The question is which pressure gives NaSbF6 (Fm-3m) a mean nearest-neighbour distance of 1.9238 Å, allowing 0.0020 Å. It is settled by r2SCAN calculations in VASP 6.6.1. Of all possible settings, only 0, 1.5, 3 and 6 GPa are covered by calculations.

The search begins at 0 GPa, with a result of 1.9362 Å.

The value so far is too high. Since pressure usually brings the atoms closer together, the next setting is 1.5 GPa, on the side this points to. It gives 1.9245 Å. That result meets the target of 1.9238 Å within the tolerance, so no further runs are needed.